To answer at which pressure the volume per atom of CoWP (Pnma) reaches 11.575 Å³ within 0.020 Å³, runs with LDA in SIESTA are carried out. Within this work, runs are possible at 0, 3, 6 and 12 GPa and at no other settings.

Starting at 0 GPa, the calculation gives 11.682 Å³. It is known that pressure lowers the volume per atom. With the present value too high, the next run therefore uses 3 GPa, which yields 11.573 Å³. The tolerance is satisfied at this point, which concludes the search. Interpolating between the runs gives about 2.94 GPa as the setting for exactly 11.575 Å³.